### Screening crystals that contain zinc for a chosen formation energy

I looked for a crystal among 13 crystals that contain zinc whose formation energy is -0.20 eV/atom to within 0.02 eV/atom, computing one at a time with optPBE-vdW in VASP. The table gives the mean atomic mass, known beforehand for all candidates.

```
candidate              mean atomic mass (u)
ZnCd2Se3 (I2_12_12_1)                 87.85
ZnInAsTe (R3m)                        95.68
Zn3Pt (P-6m2)                         97.81
NaZn2AlTe4 (I-42m)                    86.39
MgZnTe2 (P3m1)                        86.22
Zn2CdSe3 (I2_12_12_1)                 80.01
ZnCd5Se6 (C2)                         91.77
Zn2AlAgTe4 (I-42m)                    97.00
ZnAlPSe (R3m)                         50.58
ZnAgAuGeTe4 (P2)                     119.16
ZnAu2GeTe4 (I-4)                     130.29
Zn3Be2Se4S (I-4m2)                    56.21
ZnInPTe (R3m)                         84.69
```

Earlier results for crystals that contain zinc show that a higher mean atomic mass mostly goes with a higher formation energy, which guides the choice here.

First up: Zn2CdSe3, giving -0.54 eV/atom.

As the value fell short of the target, ZnAgAuGeTe4, whose mean atomic mass is higher at 119.16 u, was calculated next and gave -0.13 eV/atom.

Above the target. A lower mean atomic mass is tried with Zn3Pt (97.81 u), which gives -0.19 eV/atom.

That is the one, so no further candidates need to be checked.